# Locating a prescribed formation energy within crystals of three elements

Target: a formation energy of −3.3542 eV/atom, within 0.1000 eV/atom. Candidates: 12 crystals of three elements. Method: r2SCAN in VASP, one candidate per run. Earlier calculations give the mean nearest-neighbour distance of each candidate:

```
candidate         structure  mean nearest-neighbour distance (Å)
Al4CuPt              P4/mmm                               2.5248
Li6SbAs                Amm2                               2.5947
TaWN2                  Imm2                               2.1980
Pt2Te3Se                 Pm                               2.6313
Hf2NbO6               P-3m1                               2.1679
Ga6As5P                  Cm                               2.4222
BaZrO3               I4/mcm                               2.2673
ZrTi4N5                R-3m                               2.1422
Hf7NbSi8               Pmmm                               2.6779
Zr3Al3C5           P6_3/mmc                               2.1429
TiMoP2                 Imm2                               2.4612
MgHgF3     cubic perovskite                               2.1599
```

Previous results on crystals of three elements indicate that the formation energy is mostly higher when the mean nearest-neighbour distance is larger. This trend directs the search.

Run 1: Hf7NbSi8, with a formation energy of −0.4328 eV/atom.

Too high. A crystal with a smaller mean nearest-neighbour distance is chosen, Hf2NbO6 (2.1679 Å), and gives −3.4083 eV/atom.

With this result inside the tolerance, the crystal is identified and the search is complete after two runs.